### Setting the biaxial strain in the (001) plane so that BiSb3Te2Se4 (Pm) has the required strain normal to the plane

The strain normal to the plane of BiSb3Te2Se4 (Pm) is to be brought to −1.835 %, within 0.300 %, by choosing the biaxial strain in the (001) plane. Each run is a PBE+D3(BJ) calculation in VASP 6.6.1. The runs are restricted to -3, -1.5, +1.5 and +3 %, and no other settings are available.

We start at −1.5 % and obtain 1.702 %. So far the result is too high, and a crystal that is stretched in a plane usually gets thinner across it. This points to +3 %, where we obtain −3.367 %. Linearly, the target would lie at about +1.6 %. The closest setting available is +1.5 %. It gives −1.675 %. This is within the tolerance of the target, so the search ends here.